# Share of Hf replaced by Zr and the lattice parameter a of HfO2 (P2_1/c)

Calculations with PBEsol in VASP were used to find at which share of Hf replaced by Zr the lattice parameter a of HfO2 (P2_1/c) came to 5.076 Å, within 0.003 Å. Runs were possible only at 0, 25, 50, 75 and 100 %.

At 75 %, the first result was 5.117 Å. Since the result was too high and a single run did not show the direction, 50 % was tried next. The value there was 5.105 Å.

The last step went the right way but not far enough, so the next run was at 25 %, further on. It gave 5.091 Å. This moved toward the target without reaching it, so the search continued in the same direction to 0 %, which gave 5.078 Å. Since this lay within the tolerance, the search was complete.